## Matching a required lattice parameter a within a set of crystals with the Heusler structure

For 11 crystals with the Heusler structure, the aim is to find one with a lattice parameter a of 5.888 Å (tolerance 0.020 Å). The lattice parameter a was obtained one candidate at a time, using MACE-MPA-0 in MACE. The following table lists the mean atomic mass of the candidates, which is known beforehand.

<table>
<tr><th>candidate</th><th>mean atomic mass (u)</th></tr>
<tr><td>AlCo2Mo</td><td>60</td></tr>
<tr><td>LiTaRu2</td><td>98</td></tr>
<tr><td>ZrGaCo2</td><td>70</td></tr>
<tr><td>LiPd2Sb</td><td>85</td></tr>
<tr><td>LiAl2Ir</td><td>63</td></tr>
<tr><td>LiGa2Au</td><td>86</td></tr>
<tr><td>NiRh2Sn</td><td>96</td></tr>
<tr><td>GaCoCu2</td><td>64</td></tr>
<tr><td>BeCo2Ge</td><td>50</td></tr>
<tr><td>TiAlW2</td><td>111</td></tr>
<tr><td>ScInCu2</td><td>72</td></tr>
</table>

Among crystals with the Heusler structure, mean atomic mass and lattice parameter a mostly rise together according to earlier results. This trend was used to pick the next candidate.

The search begins with ZrGaCo2. Its lattice parameter a comes out as 6.053 Å. To bring the result down, AlCo2Mo was tried, having a lower mean atomic mass of 60 u. It gives 5.847 Å. The linear estimate based on the last two points gives a mean atomic mass of about 62 u. Among the candidates not yet calculated, LiAl2Ir is closest at 63 u. It gives 6.025 Å. No crystal meeting the criterion was identified in three runs. The required mean atomic mass is estimated to lie between 60 u and 63 u, judging from the results obtained and the rule followed in the search. None of the candidates not yet computed has a value in that range. The best result was recorded for AlCo2Mo: 5.847 Å.